# Finding a target density among crystals that contain sulfur

Which of 11 crystals that contain sulfur has a density of 7.44 g/cm³, within 0.10 g/cm³? I calculated the density with PET-OMat-S in UPET 0.3.1, one candidate at a time.

For all candidates, the mean atomic mass was known beforehand. It is listed here.

```json
[
  {"candidate": "CuS", "structure": "NiAs type", "mean atomic mass (u)": 48},
  {"candidate": "PrMnSO2", "structure": "P4/mmm", "mean atomic mass (u)": 52},
  {"candidate": "Li2In2SeS3", "structure": "C2", "mean atomic mass (u)": 52},
  {"candidate": "Zn2Cd4Se3S3", "structure": "P3m1", "mean atomic mass (u)": 76},
  {"candidate": "NaS", "structure": "P6_3/mmc", "mean atomic mass (u)": 28},
  {"candidate": "ZrSn3S8", "structure": "R-3m", "mean atomic mass (u)": 59},
  {"candidate": "HfSnS4", "structure": "P2_1/c", "mean atomic mass (u)": 71},
  {"candidate": "TeS3", "structure": "R-3c", "mean atomic mass (u)": 56},
  {"candidate": "NaIrS2", "structure": "P-3m1", "mean atomic mass (u)": 70},
  {"candidate": "Hg4Te2SeS", "structure": "P-42m", "mean atomic mass (u)": 146},
  {"candidate": "Sn2Pb2TeS3", "structure": "Pmmm", "mean atomic mass (u)": 109}
]
```

For crystals that contain sulfur, earlier results indicate that a higher mean atomic mass mostly goes with a higher density, and I chose the candidates with this in mind. My first calculation was for CuS. The result is 5.40 g/cm³. Since the result is too low, the next candidate has a higher mean atomic mass. I chose Zn2Cd4Se3S3 (76 u), which gives 4.88 g/cm³. The result for Zn2Cd4Se3S3 moved away from the target, against the rule of thumb, so the mean atomic mass is not all that counts. I continue the search. Since the result is too low, the next candidate has a higher mean atomic mass. I chose Hg4Te2SeS (146 u), which gives 7.40 g/cm³. This is the crystal sought, with a value that matches 7.44 g/cm³ within the tolerance.